The task is to find the biaxial strain in the (110) plane at which LiNi2Sn (Heusler) has a density of 7.614 g/cm³, to within 0.020 g/cm³. Calculations with PBE, run in VASP 6.6.1, are used for this. For this question, the available settings are -2, -1, 0, +1 and +2 % only.

The first run, at 0 %, gives 7.438 g/cm³. Result so far: too low. Physical basis for the next step: stretching a crystal usually lowers its density. Next setting: -2 %, giving 7.618 g/cm³. The result lies within the tolerance of the target value, and the search stops after two runs.